## Ni3Si (Cu3Au type): finding the biaxial strain in the (110) plane that gives a chosen in-plane stress

The task is to find the biaxial strain in the (110) plane that gives Ni3Si (Cu3Au type) an in-plane stress of 7.81 GPa, to within 0.90 GPa. The in-plane stress is calculated with HSE06 in the unnamed plane-wave code. The settings open to calculation are -2, -1, +1 and +2 %.

We begin at +1 %. The result is 4.26 GPa.

The current value is too low. Since more stretching needs more tensile stress, the setting should move accordingly. The next run uses +2 %. Its value is 8.20 GPa.

The result falls within the tolerance around the target. The search is complete after two runs.

Interpolation puts the setting for exactly 7.81 GPa at about +1.90 %.